In this search, the setting that changes is the biaxial strain in its plane, and the goal is a mean nearest-neighbour distance of 2.516 Å for Pt4SnSe10 (single layer), within 0.001 Å. All runs use PET-OMAD-S in UPET. It helps to keep in mind that the calculations cover just 0, +1, +2 and +3 %, and nothing beyond these settings.

Starting at 0 %, the calculation returns 2.509 Å.

With the current result too low, physics offers a clear hint: stretching a crystal usually moves its atoms apart. Following that hint, the search moves to +1 %, which gives 2.516 Å.

This result is within the tolerance, which brings the search to an end.